At what strain along [0001] under uniaxial stress does the density of InB2N3 (P3m1) reach 5.808 g/cm³, within 0.005 g/cm³? We answer this with PBEsol calculations in the unnamed plane-wave code. Calculations can only be run at the following settings: -3.6, -2.4, -1.2 and 0 %.

Starting at 0 %, we obtain 5.707 g/cm³. So far the result is too low, and stretching a crystal usually lowers its density. That points to -1.2 %, which gives 5.741 g/cm³. The last two points, joined by a straight line, meet the target at about -3.6 %. We used -3.6 %, the nearest setting, which gives 5.811 g/cm³. So -3.6 % is the answer, with 5.811 g/cm³, found in three runs.